# Tuning the mean nearest-neighbour distance of AlGa2InP4 (Pm) by strain along [001] under uniaxial stress

I ask at which strain along [001] under uniaxial stress the mean nearest-neighbour distance of AlGa2InP4 (Pm) reaches 2.397 Å, within 0.001 Å, and answer it with MACE-MPA-0 calculations in MACE. For this question I am restricted to runs at -2, -1, 0, +1 and +2 %.

I start at 0 % and obtain 2.405 Å. The value so far is too high. Since stretching a crystal usually moves its atoms apart, I move to −1 %, which gives 2.401 Å. From the last two runs, a straight line points to about −2.0 %. At −2 %, the nearest available setting, the result is 2.397 Å. This result lies close enough to 2.397 Å, and the search ends after three runs.